# Searching films with (11-20) faces for a given surface energy

Consider 12 films with (11-20) faces. Using PBEsol in Quantum ESPRESSO 7.5, we calculate the surface energy candidate by candidate until one reaches 0.51 J/m² within 0.10 J/m².

The mean nearest-neighbour distance of every candidate is already known from earlier calculations, and the values are collected in the following table.

```
candidate          crystal structure    film  mean nearest-neighbour distance (Å)
Ti2NiPtGe2(11-20)                R3m   6.1 Å                                 2.39
MgZn3HgS5(11-20)                 R3m   3.9 Å                                 2.27
ZrHf2CN(11-20)                   R3m   4.9 Å                                 2.11
MgSnO3(11-20)                    R-3   5.3 Å                                 2.00
SrClF(11-20)                P6_3/mmc   4.1 Å                                 2.50
Al2CO(11-20)                   P-6m2   6.9 Å                                 1.93
TaNbCN(11-20)                    R3m   7.8 Å                                 2.09
Al2AsP(11-20)                    R3m   7.9 Å                                 2.36
AgAu(11-20)                  WC type  10.1 Å                                 2.78
Al2B3As5(11-20)                  R3m   7.2 Å                                 2.12
Ba2N(11-20)                     R-3m  11.8 Å                                 2.53
SnPb(11-20)                     R-3m   5.1 Å                                 3.21
```

For films with (11-20) faces, earlier results indicate that mean nearest-neighbour distance and surface energy mostly run against each other. A larger mean nearest-neighbour distance tends to mean a smaller value of surface energy, and we let this steer the search.

1. Beginning with Ba2N(11-20), we find 0.28 J/m².
2. Since the result is too low, we choose Ti2NiPtGe2(11-20), whose mean nearest-neighbour distance of 2.39 Å is smaller. The calculation gives 2.24 J/m².
3. If the last two results are joined by a straight line, the target falls at a mean nearest-neighbour distance of about 2.51 Å. The remaining candidate closest to this is SrClF(11-20), with 2.50 Å, and we find 0.43 J/m².

This crystal is therefore the one we were looking for.